**Looking among crystals of space group Cmmm for a set mean nearest-neighbour distance**

A mean nearest-neighbour distance of 2.709 Å, to within 0.030 Å, is wanted from among 10 crystals of space group Cmmm. The mean nearest-neighbour distance is worked out in the unnamed plane-wave code with r2SCAN, one crystal at a time.

The mean atomic mass of each candidate is already known and is listed below.

```
candidate,mean atomic mass (u)
AlWO4,45.80
BaZn3O4,49.68
LaWO4,64.46
Mg7ZnO8,22.72
TaVS5,56.03
Ta5Mo,166.78
TaVSe5,89.54
AgW2,158.52
TaSbO5,54.67
TiNbMo2,83.17
```

Earlier results for crystals of space group Cmmm show that those with a higher mean atomic mass mostly have a larger mean nearest-neighbour distance. This guides the choice here, though the rule is drawn from crystals of space group Cmmm only.

Starting with TaVS5, the result is 2.248 Å. The result falls short. Choosing a higher mean atomic mass leads to TaVSe5 (89.54 u), which gives 2.367 Å. That is too low, so next comes a crystal with a higher mean atomic mass: AgW2, at 158.52 u. It gives 2.689 Å. This is the crystal in question, and the search ends.